**Choosing from crystals that contain silicon on the basis of band gap**

Among 8 crystals that contain silicon, one is sought whose band gap lies within 0.300 eV of 6.443 eV. The band gap is obtained candidate by candidate from HSE03 calculations in VASP 6.6.1. Before these calculations, the structures were relaxed with LDA. The candidates and their known mean atomic masses are listed here.

```json
[
  {"candidate": "SiPbO3 (Cm)", "mean atomic mass (u)": 57},
  {"candidate": "Si2GeN4 (P2_1/m)", "mean atomic mass (u)": 26},
  {"candidate": "SiGe18Sn (Cm)", "mean atomic mass (u)": 73},
  {"candidate": "SiO2 (P6_222)", "mean atomic mass (u)": 20},
  {"candidate": "SiGe9 (Cm)", "mean atomic mass (u)": 68},
  {"candidate": "SiC (R-3m)", "mean atomic mass (u)": 20},
  {"candidate": "Si2GeO6 (C222)", "mean atomic mass (u)": 25},
  {"candidate": "MgSiO3 (R-3)", "mean atomic mass (u)": 20}
]
```

Among crystals that contain silicon, a higher mean atomic mass has mostly gone with a smaller band gap in earlier results, and the choice is guided by this.

The first candidate is SiPbO3, with a band gap of 0.215 eV. With the result below the target, SiO2 follows, having a mean atomic mass of 20 u, which is lower. Its result is 7.224 eV. The straight line through the two most recent results meets the target at a mean atomic mass of about 24 u. Nearest of the rest is Si2GeO6, at 25 u, with a result of 6.407 eV. The result falls within the tolerance of the target, so this is the crystal being sought.